Objective: find the biaxial strain in the (001) plane at which the volume per atom of Ba2TiRuO6 (P4/mmm) reaches 12.384 Å³ within 0.010 Å³. Each run is a PBEsol calculation in Quantum ESPRESSO. Runs are available only at the following settings: -1.5, -1, -0.5 and 0 %.

The initial calculation at 0 % yields 12.547 Å³.

Because stretching a crystal usually gives it more volume, and the value obtained so far is too high, the search moves to -1 %. This run gives 12.384 Å³. The tolerance is met. No further runs are made.